Using CP2K with PBE, I searched for the share of Cs replaced by K at which the band gap of Cs2PtC2 (P-3m1) comes to 1.112 eV, within 0.004 eV. Calculations were possible at 0, 25, 50, 75 and 100 %, and at no other settings.

The first calculation, at 0 %, gives 1.214 eV. First run: an extreme setting, and the value is too high. There is nothing further out in that direction, so the search moves the other way. 25 % gives 1.123 eV.

Still short of the target in the right direction, so I continued to 75 % and got 1.007 eV. With the target bracketed by 25 % and 75 %, 50 % is the next setting to try, and it gives 1.113 eV. That meets the target of 1.112 eV within the tolerance. The search is finished.